Among 9 crystals of space group P1, a crystal with a minimum direct gap of 2.92 eV ± 0.10 eV is sought. Candidates are calculated one by one with r2SCAN in GPAW. The candidates and their volume per atom, taken from earlier calculations:

```
candidate    volume per atom (Å³)
SiGeSnO6                    14.33
TiGe2S2O4                   17.69
SiGeO4                      17.88
ZrZnCu2Se3S                 22.24
Ge2SnS2O4                   17.80
ZrGe2S2O4                   17.49
Si11GeN16                   10.66
Al5Ga3As8                   22.93
ZnCu2SnSe3S                 22.26
```

Earlier results for crystals of space group P1 show that those with a larger volume per atom mostly have a smaller minimum direct gap. This guides the choice of candidates.

Ge2SnS2O4 is taken first. Result: 2.29 eV.

The result is too low. ZrGe2S2O4, with a smaller volume per atom of 17.49 Å³, follows and gives 2.98 eV.

This crystal satisfies the tolerance for the target value 2.92 eV, which ends the search after two runs.